A target substitution energy among point defects in crystals that contain silicon

We have 11 point defects in crystals that contain silicon. We want one with a substitution energy of 4.138 eV, give or take 0.200 eV. Each candidate is calculated in turn with SevenNet-0+D3(BJ) in SevenNet.

Previous calculations already give one property for each candidate. That property is the change in volume per atom. The table shows it.

```
candidate   crystal structure                      defect  change in volume (%)
SiGeO4                   Cmmm   F-doped, cell of 24 atoms                   2.0
HfSiC2                   P3m1  Al-doped, cell of 32 atoms                   0.9
ZnCdSiO4           I2_12_12_1   F-doped, cell of 28 atoms                   2.7
SnSiO4                   Cmmm  Sb-doped, cell of 24 atoms                   6.0
Hf2SiGeO8                 I-4  Zr-doped, cell of 24 atoms                   0.7
Mg2Si2AsP3                 C2  Sb-doped, cell of 32 atoms                   2.0
Si3N4                  P6_3/m   O-doped, cell of 28 atoms                   0.4
SiGe4Sn                  P3m1   N-doped, cell of 36 atoms                  -3.4
TiSi2O6                    C2   P-doped, cell of 36 atoms                   4.3
SiS2                   P2_1/c  Bi-doped, cell of 36 atoms                   3.6
CrSiTe3                   R-3   B-doped, cell of 30 atoms                  -2.1
```

The trend holds within point defects in crystals that contain silicon. Earlier results link a larger change in volume per atom to a higher substitution energy in most cases. So the change in volume per atom guides the choice.

First candidate: Al-doped HfSiC2, with a substitution energy of 1.167 eV.

Too low. The next choice is Sb-doped SnSiO4, whose change in volume per atom is larger, at 6.0 %. Its result is 4.112 eV.

This crystal is the one sought. The search took two runs.